SevenNet calculations with SevenNet-l3i5+D3(BJ) guide the search. The target is a density of 7.396 g/cm³ for HfTiO4 (P2_1/m), within 0.007 g/cm³. We vary the strain along [010] under uniaxial stress. We restrict the search to the settings we can compute, which are 0, +1.2, +2.4 and +3.6 %.

We begin with +3.6 %. This gives 7.344 g/cm³. Here stretching a crystal usually lowers its density. Our result is too low, so +1.2 % is the sensible next step. It yields 7.446 g/cm³.

We draw a straight line through the last two results. It hits the target near +2.4 %. We run at +2.4 %, the closest setting, and get 7.396 g/cm³. This meets the target of 7.396 g/cm³. The search ends.